Screening crystals that contain sulfur for a target mean nearest-neighbour distance

The aim is to identify which of 11 crystals that contain sulfur has a mean nearest-neighbour distance of 2.5695 Å, within 0.0100 Å. The mean nearest-neighbour distance is calculated for one candidate at a time, using PBE+D3 in CP2K 2026.2.

For all candidates, the mean atomic mass is available in advance. The values are as follows.

| candidate | structure | mean atomic mass (u) |
|---|---|---|
| Mg3ZnS4 | Pm-3m | 33 |
| LuS | rock salt | 104 |
| BiSBr | Pnma | 107 |
| Sb2S3 | Pnma | 68 |
| GaInS3 | R3c | 56 |
| LuS | NiAs type | 104 |
| CdS | rock salt | 72 |
| CuAgAs2S2 | Pmn2_1 | 64 |
| Sb2S3 | R-3m | 68 |
| Zn4Bi2S | P4/mmm | 102 |
| Cd2SeS | P3m1 | 84 |

The selection of candidates is guided by earlier results for crystals that contain sulfur, in which a higher mean atomic mass mostly goes with a larger mean nearest-neighbour distance.

1. Starting with Zn4Bi2S, the result obtained is 2.7563 Å.
2. Being above the target, this result points to a crystal with a lower mean atomic mass. CdS, whose mean atomic mass is 72 u, gives 2.7305 Å.
3. Since the result exceeds the target, the next candidate should have a lower mean atomic mass. GaInS3, at 56 u, is selected and yields 2.4184 Å.
4. A linear estimate from the two most recent results puts the target near a mean atomic mass of 64 u. The nearest remaining candidate is CuAgAs2S2 (64 u), which yields 2.3130 Å.
5. For CuAgAs2S2, the value departs from the target rather than approaching it. This indicates that other factors besides the mean atomic mass play a role. The search goes on. As the result is too low, a candidate with a higher mean atomic mass is taken next. For Sb2S3 (Pnma) (68 u), the calculation gives 2.5720 Å.

This crystal meets the criterion, and no further candidates need to be examined.